**Finding the thickness of a film with (001) faces that gives LiF (rock salt) a chosen mean nearest-neighbour distance**

Which thickness of a film with (001) faces brings the mean nearest-neighbour distance of LiF (rock salt) to 1.9402 Å, give or take 0.0004 Å? Runs with LDA in VASP 6.6.1 settle it. The available runs cover 5.9, 9.8, 13.7 and 17.6 Å and nothing in between.

At 9.8 Å, the first calculation yields 1.9435 Å. The result lies above the target, and one run cannot tell whether to raise or lower the setting. A second run at 5.9 Å probes this and gives 1.9402 Å. With the target reached within the tolerance, no further runs are needed. In total the search took two runs.